Finding the strain along [010] under uniaxial stress that gives Si2N2O (Cmc2_1) a set minimum direct gap

ABINIT 10.8.3 calculations with LDA guide the search. The target is a minimum direct gap of 4.778 eV for Si2N2O (Cmc2_1), within 0.004 eV. We vary the strain along [010] under uniaxial stress. PBE provides the relaxed structures. The calculations here start from them. We restrict the search to the settings we can compute, which are 0, +1, +2 and +3 %.

Run one uses +2 % and yields 4.724 eV.

Too low. To find the direction we need a second point. At +1 % the result is 4.752 eV.

Fit a straight line to the last two points. It predicts the target at about +0.1 %. At 0 %, the nearest setting, we obtain 4.777 eV.

The result is within the tolerance, so no further run is needed.